The task is to find, among 13 crystals that contain molybdenum, a crystal whose mean nearest-neighbour distance is 2.52 Å within 0.02 Å. Calculations with PET-OMat-S in UPET treat one candidate after another. The table below gives the known mean atomic mass of every candidate.

| candidate | mean atomic mass (u) |
|---|---|
| Ti2RuMo (Heusler) | 73.19 |
| TaW3Mo (Fmm2) | 165.68 |
| V2RuMo (Heusler) | 74.73 |
| Cu5IrWMo (Amm2) | 98.72 |
| IrMoO4 (Cmmm) | 58.69 |
| AlMo3 (Pm-3n) | 78.71 |
| Sr3TiMoO7 (I4mm) | 43.22 |
| Ni6MoSn (P2_1/m) | 70.85 |
| MoP (zinc blende) | 63.46 |
| Al2Co3Mo (P4/mmm) | 54.45 |
| K2OsMoO6 (P4/mmm) | 46.04 |
| Zr2NbMoC4 (R3m) | 52.42 |
| IrRu5WMo (Amm2) | 122.17 |

Previous work on crystals that contain molybdenum shows that their mean atomic masses and mean nearest-neighbour distances mostly increase together, which guides the selection. We begin with Sr3TiMoO7. Its mean nearest-neighbour distance comes out as 2.14 Å. This is too low, so a crystal with a higher mean atomic mass is next: Cu5IrWMo, with 98.72 u. It gives 2.55 Å. To lower the result, we choose AlMo3, whose mean atomic mass of 78.71 u is lower. The calculation gives 2.55 Å. The result is above the target. We turn to V2RuMo, whose mean atomic mass is lower at 74.73 u, and obtain 2.63 Å. For V2RuMo the value went the wrong way, although the rule of thumb suggested otherwise. The mean atomic mass alone does not decide the outcome. To lower the result, we choose IrMoO4, whose mean atomic mass of 58.69 u is lower. The calculation gives 2.01 Å. Based on a straight line through the last two values, the target lies at a mean atomic mass of approximately 71.88 u. The closest candidate not yet calculated is Ni6MoSn, at 70.85 u, and its result is 2.51 Å. With a value this close to the target of 2.52 Å, this crystal is the answer, found after six runs.